We want to find, among 15 crystals of space group R3m that contain oxygen, one whose density is 5.537 g/cm³ to within 0.200 g/cm³. Each candidate is calculated in turn with PET-MAD-S 1.6 in UPET 0.3.1.

The candidates and their known mean atomic mass are these:

```
candidate  mean atomic mass (u)
ScZnInO4                  41.31
ZnGaTlO4                  57.64
ScInCdO4                  48.03
NaCNO                     16.25
Mg3Al2O6                  20.26
Al2O3                     20.39
AlInCdO4                  45.46
CaSnO2                    47.70
Sr3TiMoO8                 41.13
ScAlSb2O6                 41.15
WSiSn2O8                  48.11
NaNbO3                    32.78
CaTi2PbO6                 43.90
TiWCO                     64.93
Mg2Zn3O5                  32.47
```

Earlier results help here. Among crystals of space group R3m that contain oxygen, those whose mean atomic mass is higher mostly have a density that is higher, and this guides the choice.

For AlInCdO4, the first candidate, the result is 6.181 g/cm³. Being above the target, this points to a lower mean atomic mass, so we try ScAlSb2O6 at 41.15 u. It yields 5.272 g/cm³. From a linear estimate based on the last two candidates, a mean atomic mass of about 42.41 u should meet the target. The nearest remaining crystal is ScZnInO4, with 41.31 u, and its result is 5.450 g/cm³. For ScZnInO4 we obtain 5.450 g/cm³, which meets the target. The search needed three runs.